The question here is at which pressure the lattice parameter b of BaGa2As2 (P2_1/c) reaches 9.54 Å, within 0.02 Å. We answer it with PBEsol calculations in GPAW. Only a fixed set of settings is available for runs, namely 0, 1.5, 3 and 4.5 GPa.

We start at 0 GPa and get 9.87 Å. The value so far is too high. Since pressure usually shortens the lattice parameters, the next setting to try is 1.5 GPa, and it gives 9.70 Å.

A linear estimate from the last two runs gives about 2.9 GPa. The nearest setting we can use is 3 GPa, and it gives 9.55 Å. The target of 9.54 Å is met within the tolerance, and the search ends here.